**Screening crystals of three elements for a target band gap**

One at a time, candidates from 12 crystals of three elements are calculated with LDA in GPAW, until one shows a band gap of 0.9 eV within 0.1 eV. The calculations start from structures that had already been relaxed with HSE06. Already available for all candidates is the mean atomic mass, listed here:

| candidate | mean atomic mass (u) |
|---|---|
| CuInS2 (R-3m) | 61 |
| ZrSnO4 (I4_1md) | 46 |
| GaAlSb2 (P3m1) | 85 |
| Li2CO3 (P6_3/mcm) | 12 |
| Zn6Te5S (P31m) | 89 |
| ZrSnO4 (Pmmm) | 46 |
| Al2Ga3As5 (Imm2) | 64 |
| Mg2SbN3 (Cmc2_1) | 35 |
| Ge3Se4O2 (P1) | 63 |
| NbTlO4 (P2/c) | 60 |
| MgPbP2 (I-42d) | 73 |
| Ba2HfSe4 (I4/mmm) | 110 |

The choice is guided by a trend seen in earlier results for crystals of three elements: those with a higher mean atomic mass mostly show a smaller band gap. The calculation for Ge3Se4O2, the first candidate, gives 1.2 eV. That is too high, so a crystal with a higher mean atomic mass comes next: MgPbP2, whose mean atomic mass is 73 u. It gives 0.4 eV. By a linear estimate from the last two results, the target lies near a mean atomic mass of 67 u. The closest remaining candidate is Al2Ga3As5 (64 u), which gives 0.8 eV. This crystal is the one that was looked for, so the search ends after three runs.